## A wanted density for Pt6RhIr (P-6m2) by adjusting the biaxial strain in the (0001) plane

Sought: the biaxial strain in the (0001) plane that brings the density of Pt6RhIr (P-6m2) to 20.64 g/cm³, within 0.04 g/cm³. Each run uses r2SCAN in VASP. The available settings are -3.6, -2.4, -1.2 and 0 %. No other setting can be run.

At 0 %, the first calculation gives 20.14 g/cm³.
It is known that stretching a crystal usually lowers its density. Because the current value is too low, the next run used -2.4 % and obtained 20.66 g/cm³.
Since the result is within the tolerance, the search ends.
An exact 20.64 g/cm³ would lie at roughly -2.31 %, interpolating between the runs.